### Screening cadmium-doped crystals for a target change in volume per atom

Among 10 cadmium-doped crystals, which one has a change in volume per atom equal to 6.53 %, to within 0.10 %? We answer this by calculating the change in volume per atom of candidates in turn, using PBEsol in the unnamed plane-wave code. We begin with the distance to the site's neighbours of each candidate, known from previous calculations and set out below.

```
candidate  crystal structure                                                               defect  mean distance to neighbours (Å)
Cu2GeS3                 Imm2                                           Cd-doped, cell of 30 atoms                            2.500
Mg3Sc             Cu3Au type                                           Cd-doped, cell of 32 atoms                            3.139
Ag6Au7                  R-3m                                           Cd-doped, cell of 52 atoms                            3.205
GaAlP2                   R3m                                           Cd-doped, cell of 28 atoms                            2.511
LiCl                    Immm  Cd-doped, +1.5% biaxial strain in the (110) plane, cell of 54 atoms                            2.779
YSc2Ga2N5               R-3m                                           Cd-doped, cell of 30 atoms                            2.326
LuCu2O4               I4_1/a                                           Cd-doped, cell of 28 atoms                            2.178
Pt2Bi2O7               Fd-3m                                           Cd-doped, cell of 44 atoms                            2.433
PbTiO3                  P4mm                                           Cd-doped, cell of 40 atoms                            2.202
ZnAgPt2               P4/mmm                                           Cd-doped, cell of 32 atoms                            2.785
```

In earlier results for cadmium-doped crystals, those with a larger distance to the site's neighbours have mostly had a smaller change in volume per atom, so we choose candidates with this in mind.

1. For the first candidate, Cd-doped Ag6Au7, we obtain a change in volume per atom of 0.29 %.
2. The target has not been reached, and so the next choice is Cd-doped PbTiO3, with a smaller distance to the site's neighbours (2.202 Å). This gives 6.55 %.

This is the crystal we were looking for, so the search ends here.